The question was which of 14 iodine vacancies has a defect formation energy of 3.08 eV, to within 0.10 eV. I calculated the defect formation energy for one candidate at a time with MACE-MPA-0 in MACE 0.3.16.

From earlier calculations, the maximum shift of a host atom of each candidate is as follows:

```
candidate	crystal structure	defect	max. shift of a host atom (Å)
CdHgAsI	R3m	I vacancy, cell of 27 atoms	0.36
RbI	rock salt	I vacancy, cell of 31 atoms	0.12
TlGeI3	Cmcm	I vacancy (site 2 of 2), cell of 29 atoms	0.38
Cs2SnI6	Fm-3m	I vacancy, cell of 35 atoms	0.26
BaI2	P-62m	I vacancy (4-fold site), cell of 26 atoms	0.54
Tl3ICl2	P-6m2	I vacancy, cell of 23 atoms	0.31
CdHgPI	Pmm2	I vacancy, cell of 31 atoms	0.37
CsI	rock salt	I vacancy, cell of 31 atoms	0.11
Li2ICl	R-3m	I vacancy, cell of 27 atoms	0.30
Ca3PI3	Pm-3m	I vacancy, cell of 27 atoms	0.12
Ag3IBr2	P-3m1	I vacancy, cell of 23 atoms	0.55
CsMnI3	P6_3/mmc	I vacancy, cell of 29 atoms	0.37
Ba2SbI	P3m1	I vacancy, cell of 35 atoms	0.10
RbKIBr	P4/mmm	I vacancy, cell of 31 atoms	0.07
```

For iodine vacancies, previous results suggest that where the maximum shift of a host atom is larger, the defect formation energy is mostly lower. I let that guide the search.

1. The first candidate was the I vacancy in Ag3IBr2, with a defect formation energy of 1.43 eV.
2. Too low, so I moved to a crystal with a smaller maximum shift of a host atom, namely the I vacancy in Tl3ICl2 (0.31 Å), which gave 1.52 eV.
3. With the result too low, I turned to the I vacancy in CsI, which has a smaller maximum shift of a host atom (0.11 Å), and obtained −0.33 eV.
4. The I vacancy in CsI went the wrong way, contrary to the rule of thumb, which shows that the maximum shift of a host atom is not the whole story. Being below the target, this pointed towards a smaller maximum shift of a host atom, so I took the I vacancy in RbKIBr next, with a maximum shift of a host atom of 0.07 Å, and got 3.05 eV.

So this is the crystal in question, and the search ended after four runs.